# Finding the thickness of a film with (010) faces that gives AlGa2N3 (Imm2) a target ionisation energy

We search for the thickness of a film with (010) faces at which the ionisation energy of AlGa2N3 (Imm2) reaches 5.847 eV within 0.004 eV, computing each run with PBE in CP2K. Before these calculations, we relax the crystal structures with PBEsol. The setup permits runs at 4.7, 9.5, 14.2 and 18.9 Å. No intermediate or further settings enter the calculation.

We begin with a run at 4.7 Å. It gives 5.314 eV.

The value from the first run is too low. That run used an extreme setting, so the search moves to the one side left open and tries 9.5 Å. The result is 5.827 eV.

Not far enough yet. The next run goes on to 14.2 Å and returns 5.838 eV.

We keep the direction and extend it to 18.9 Å. The result is 5.848 eV.

The result meets the target of 5.847 eV within the tolerance, so the search stops here.